Here is how I searched 11 crystals that contain calcium for a maximum zone-centre phonon frequency without LO shift of 275.9 cm⁻¹, to within 20.0 cm⁻¹. Each candidate was calculated separately with PBE in the unnamed plane-wave code. The table below lists the bulk modulus of each candidate, which I took from earlier calculations.

```
candidate          bulk modulus (GPa)
CaEu (WC type)                   15.1
CaHg (CsCl type)                 36.0
CaLiAs (P-62m)                   44.6
Ca2BrCl3 (P-6m2)                 24.2
CaLaTa2O6 (Fm-3m)               189.8
Ca4BiSbO (I4mm)                  42.6
Ca3In2 (P4/mbm)                  29.8
Ca4BiAsO (I4mm)                  46.6
CaZrSi2 (Amm2)                   87.2
CaZnO2 (P-6m2)                  100.8
CaTiSO2 (P3m1)                  112.4
```

Among crystals that contain calcium, a higher bulk modulus has mostly gone with a higher maximum zone-centre phonon frequency without LO shift in earlier results. I let that steer which candidate to try.

The first candidate was CaZnO2. Its maximum zone-centre phonon frequency without LO shift is 497.6 cm⁻¹.

Too high. Next I took CaLiAs, whose bulk modulus is lower (44.6 GPa), and got 365.8 cm⁻¹.

The result exceeded the target, and a candidate with a lower bulk modulus was chosen, Ca2BrCl3 at 24.2 GPa. This gave 277.8 cm⁻¹.

So this is the crystal I was looking for, and I stopped after three runs.